For ZrBrN (Pmmn), which biaxial strain in the (001) plane gives a minimum direct gap of 2.057 eV, within 0.020 eV? We answer this with calculations in VASP, using r2SCAN+D3(BJ). Calculations can be run only at the following settings: -1.6, -0.8, 0, +0.8 and +1.6 %.

We begin at 0 %, which gives 2.217 eV. This is above the target. With only one result, the direction is not yet known, so a second run at −1.6 % is needed. It yields 2.376 eV. A linear estimate from the last two runs puts the target at roughly +1.61 %. We therefore run at +1.6 %, the closest available setting, and obtain 2.066 eV. That is close enough to the target to count, and the search ends here.

The following table summarises each run in turn, in the order in which the calculations were done.

```
strain (%)	minimum direct gap (eV)
0	2.217
-1.6	2.376
1.6	2.066
```